The task is to find the biaxial strain in its plane that gives GeSe (single layer) a band gap of 1.49 eV, to within 0.03 eV. The runs use HSE06 in VASP 6.6.1. The structures used here had first been relaxed with PBEsol. Calculations are available only at the following settings: -1.5, 0, +1.5 and +3 %.

At 0 %, the result is 1.25 eV. Since the result is too low and one run cannot tell the direction, a second run follows at +3 %. It gives 1.55 eV. The runs at 0 % and +3 % lie on either side of the target. At +1.5 %, in between, we obtain 1.41 eV. No available setting reaches the tolerance. The results for +1.5 % and +3 %, which are neighbours, lie on either side of the target of 1.49 eV. Choosing the closer one gives +3 % with 1.55 eV. On a straight line between them the target lies at about +2.4 %.

Each run mentioned so far appears in the table below, listed in the order of calculation.

| strain (%) | band gap (eV) |
|---|---|
| 0 | 1.25 |
| 3 | 1.55 |
| 1.5 | 1.41 |